# Setting the density of ZnS (zinc blende) through the biaxial strain in the (001) plane

The aim is to find the biaxial strain in the (001) plane at which ZnS (zinc blende) has a density of 4.12 g/cm³, to within 0.01 g/cm³. Calculations use PBE in VASP. Runs are possible only at -3, -2, -1 and 0 %.

The search begins at -1 %, which gives 4.04 g/cm³. The current result is too low. It is known that stretching a crystal usually lowers its density. This points to -2 %, which gives 4.08 g/cm³. From a straight line through the last two points, the target lies at about -3.0 %. The run at -3 % gives 4.11 g/cm³. This is within the tolerance, so the search ends.